## Finding the pressure that gives SiGeO4 (P6_3) its target lattice parameter a

The question for SiGeO4 (P6_3) is at which pressure its lattice parameter a reaches 4.7801 Å, within 0.0200 Å. We are answering it with PBE calculations in Quantum ESPRESSO 7.5. We can carry out the calculations at 0, 3, 6, 9 and 12 GPa, and at no other settings.

The first run, at 6 GPa, gives 4.8646 Å.

So far the result is too high. Since pressure usually shortens the lattice parameters, we moved to 9 GPa next, and that gave 4.7853 Å.

We are now within the tolerance of the target, so no further runs are needed. In total the search took two runs.